To find the pressure at which the mean nearest-neighbour distance of Te (Pm-3m) comes to 3.156 Å, give or take 0.004 Å, I did a series of SevenNet-0 runs in SevenNet 0.13.0. I have 0, 1, 2 and 4 GPa to choose from when setting up runs, and nothing in between.

I started at 0 GPa, which gives 3.199 Å.

The result so far is too high. Since pressure usually brings the atoms closer together, I moved to 1 GPa, which gives 3.180 Å.

The linear estimate from the last two points is about 2.3 GPa. I ran the closest available setting, 2 GPa, and got 3.158 Å.

This meets the target of 3.156 Å within the tolerance, and I stopped after three runs.